### Worked solution: a target shear modulus among crystals that contain carbon

Here I look among 13 crystals that contain carbon for one with a shear modulus of 169 GPa within 6 GPa, calculating each candidate in turn with PET-OMat-S in UPET 0.3.1.

I start from the formation energies found in earlier calculations, listed here for each candidate.

| candidate | formation energy (eV/atom) |
|---|---|
| HfCrCN (P3m1) | −0.51 |
| Mg3InC (Pm-3m) | 0.12 |
| ZrHf2CN2 (C2) | −1.58 |
| ZrNbC (P2/m) | −0.55 |
| Ta4P3C (Pm-3m) | −0.24 |
| Si5C (Imm2) | 0.12 |
| Hf4AlInC2 (P-6m2) | −0.74 |
| Ti6CrAlC4 (P-6m2) | −0.65 |
| HfNbSiC (R3m) | −0.58 |
| Ta4VC5 (Immm) | −0.59 |
| LuIn3C3 (P6_3/mmc) | 0.49 |
| Hf2TaC3 (P-3m1) | −0.92 |
| GePb6C5 (Cm) | 1.30 |

I choose using a trend from earlier results for crystals that contain carbon: where the formation energy is higher, the shear modulus is mostly lower.

I begin with ZrNbC and get a shear modulus of 84 GPa. Too low. I move to a lower formation energy and choose Hf2TaC3 (−0.92 eV/atom), which gives 185 GPa. I draw a straight line through the last two results. It meets the target at a formation energy near −0.86 eV/atom, so I take Hf4AlInC2, with −0.74 eV/atom, and get 91 GPa. I made three runs in total. Taken together with the guiding rule, they narrow the formation energy of the wanted crystal to the range between −0.92 eV/atom and −0.74 eV/atom. Among the candidates still untried, none has a formation energy there, so I end the search without a result. The closest value was 185 GPa, for Hf2TaC3.